Determination of the biaxial strain in the (0001) plane that sets the in-plane stress of Al5GaP6 (P31m)

The task is to find the biaxial strain in the (0001) plane at which the in-plane stress of Al5GaP6 (P31m) reaches -1.45 GPa, within 0.30 GPa. This is determined by calculations with PET-MAD-S 1.6 in UPET 0.3.1. Settings other than -1.6, -0.8, +0.8 and +1.6 % cannot be run.

The search starts at +0.8 %, with a result of 1.48 GPa. More stretching needs more tensile stress, and the value so far is too high. The next run accordingly uses -1.6 % and yields -3.22 GPa.

A linear estimate from the last two points puts the target near -0.70 %. The run at -0.8 %, the closest available setting, gives -1.57 GPa. The deviation from the target is within the tolerance, which ends the search.